Among 8 crystals of space group Pm, one with a maximum zone-centre phonon frequency without LO shift of 273.5 cm⁻¹ is sought. The tolerance is 30.0 cm⁻¹. Candidates are calculated one after the other with PET-OMat-S+D3(BJ) in UPET 0.3.1. For each candidate, the mean nearest-neighbour distance is known from previous calculations. The table collects these values.

| candidate | mean nearest-neighbour distance (Å) |
|---|---|
| TaNbSb2O10 | 1.9288 |
| TaNbAs2O10 | 1.8480 |
| Hg4Te2SeS | 2.6623 |
| Mo4Te3SeS4 | 2.4846 |
| Sc2Al3B3N8 | 1.7174 |
| Nb3Al3N8 | 1.9028 |
| TaNbP2O10 | 1.7068 |
| YAlGa2N4 | 1.9479 |

Earlier results cover crystals of space group Pm. In them, a lower maximum zone-centre phonon frequency without LO shift usually accompanies a larger mean nearest-neighbour distance. That trend guides which candidate comes next. The first candidate is YAlGa2N4. Its maximum zone-centre phonon frequency without LO shift comes out at 717.0 cm⁻¹. The result is above the target. So a crystal with a larger mean nearest-neighbour distance comes next: Mo4Te3SeS4, at 2.4846 Å. It yields 421.2 cm⁻¹. The result is too high. Next comes Hg4Te2SeS, with a larger mean nearest-neighbour distance of 2.6623 Å. Its value is 242.1 cm⁻¹. The search ends without a match. The results so far and the search rule put the wanted mean nearest-neighbour distance between 2.4846 Å and 2.6623 Å. No untried candidate falls in that range. The closest result came from Hg4Te2SeS, at 242.1 cm⁻¹. The search took three runs.